Our search covers 14 crystals that contain tantalum. The target is a formation energy of -0.7593 eV/atom with a tolerance of 0.1000 eV/atom. Each step is one calculation with PBE in VASP 6.6.1.

The mean atomic mass is already known for every candidate. It is listed below.

\begin{tabular}{lr}
\hline
candidate & mean atomic mass (u) \\
\hline
Ca2TaBiO6 (Pmm2) & 56.61 \\
SrMgTa2N4 (I-4m2) & 66.23 \\
TaInO4 (P-4m2) & 59.96 \\
LiTaO3 (R3c) & 47.18 \\
TaW6 (Fmmm) & 183.43 \\
Zr6TaNi6B8 (P6/m) & 55.57 \\
TaCuO3 (Cmcm) & 58.50 \\
TiTaNb2C4 (P2/m) & 57.83 \\
TaNbWC3 (I4mm) & 82.29 \\
TaNiSi2 (Pmn2\_1) & 73.95 \\
HfTaSiGe (Pmm2) & 115.04 \\
TaCrN2 (P3m1) & 65.24 \\
TaNbBi2 (Pc) & 172.95 \\
YTaO4 (P-4m2) & 55.64 \\
\hline
\end{tabular}

For crystals that contain tantalum, earlier results suggest a pattern. Where the mean atomic mass is higher, the formation energy is mostly higher as well. We let this guide the search.

We begin with HfTaSiGe. Its formation energy comes out as -0.2762 eV/atom. That is too high, so next we pick a crystal with a lower mean atomic mass: TaNbWC3, at 82.29 u. It gives -0.3507 eV/atom. Too high. To bring the value down, we move to a lower mean atomic mass. The next candidate is SrMgTa2N4 with 66.23 u, and it gives -0.7133 eV/atom. That value is near enough to the target, and we stop here with this crystal.